# Screening crystals that contain nickel for a required maximum zone-centre phonon frequency without LO shift

The task is to find which of 9 crystals that contain nickel has a maximum zone-centre phonon frequency without LO shift of 363.6 cm⁻¹, within 8.0 cm⁻¹. The maximum zone-centre phonon frequency without LO shift is computed with MACE-MPA-0 in MACE, one candidate at a time. Previous calculations provide the mean nearest-neighbour distance for every candidate:

| candidate | structure | mean nearest-neighbour distance (Å) |
|---|---|---|
| Zr2Ni | I4/mcm | 2.72 |
| Ni2Pd | Immm | 2.56 |
| In2NiCu2Au | P3m1 | 2.68 |
| Al2CoNi | P2_1 | 2.40 |
| Al2Ni2CuPt | P-4m2 | 2.45 |
| MnNiSb | half-Heusler | 2.56 |
| AlNiCu | I4mm | 2.49 |
| Fe2CoNi2 | I4/mmm | 2.44 |
| V5Ni4Pt4Ge3 | Pm | 2.50 |

We rely on a trend seen earlier for crystals that contain nickel: where the mean nearest-neighbour distance is larger, the maximum zone-centre phonon frequency without LO shift is mostly lower. This helps decide which candidate comes next. Starting with AlNiCu, we obtain 290.9 cm⁻¹. Too low. We move to a crystal with a smaller mean nearest-neighbour distance, namely Fe2CoNi2 (2.44 Å), which gives 259.2 cm⁻¹. Fe2CoNi2 did not follow the rule of thumb and moved the result away from the target. We continue, keeping in mind that mean nearest-neighbour distance is not the whole story. To bring the value up toward the target, we try a smaller mean nearest-neighbour distance. Al2CoNi, at 2.40 Å, gives 363.6 cm⁻¹. This crystal meets the target of 363.6 cm⁻¹ within the tolerance, so it is the one we were looking for, found after three runs.